**A search of films with (001) faces that contain selenium for a given ionisation energy**

The task is to find, among 13 films with (001) faces that contain selenium, one with an ionisation energy of 5.683 eV ± 0.080 eV. Candidates are calculated one after another with PBE in VASP. For each candidate, the table lists the mean nearest-neighbour distance obtained in earlier calculations.

\begin{tabular}{lrrr}
\hline
candidate & crystal structure & film & mean nearest-neighbour distance (Å) \\
\hline
Mg3Si3Se2O7(001) & – & 7 Å, Se at the surface & 1.8891 \\
Zr3Ti3Se4O8(001) & – & 8 Å, Se at the surface & 2.0743 \\
CoSe2(001) & Pa-3 & 5.8 Å & 2.3755 \\
SnSe(001) & rock salt & 9.1 Å & 2.9253 \\
Ge3SeO5(001) & – & 11 Å, Se at the surface & 1.8130 \\
Ti3Se2O4(001) & – & 7 Å, Se at the surface & 2.0564 \\
BaAg2SnSe4(001) & I222 & 8.6 Å & 2.6629 \\
Hf5Se2O8(001) & – & 13 Å, Se at the surface & 2.1315 \\
Na3PSe4(001) & P-42\_1c & 11.2 Å & 2.5203 \\
PbSe(001) & rock salt & 15.5 Å & 2.9785 \\
NaBiSe2(001) & Fd-3m & 9.1 Å & 2.8977 \\
Ag2Se(001) & P2\_12\_12\_1 & 7.7 Å & 2.5641 \\
KNaSe(001) & Pnma & 8.8 Å & 2.9703 \\
\hline
\end{tabular}

The choice of candidates is guided by a trend seen in earlier results for films with (001) faces that contain selenium: where the mean nearest-neighbour distance is larger, the ionisation energy is mostly lower.

We start with Ge3SeO5(001). Its ionisation energy comes out as 6.312 eV. The result lies above the target, which points to a larger mean nearest-neighbour distance. The next candidate is Hf5Se2O8(001), with 2.1315 Å, and it gives 6.212 eV. Since the value is too high, the next crystal should have a larger mean nearest-neighbour distance. The choice is CoSe2(001), at 2.3755 Å, and it yields 4.893 eV. The search is concluded at this step. Given the rule that guided it and the values obtained, the mean nearest-neighbour distance sought lies between 2.1315 Å and 2.3755 Å. Among the candidates that have not been tried, there is none in this range. For comparison, the closest result was that of Hf5Se2O8(001), at 6.212 eV, after three runs in total.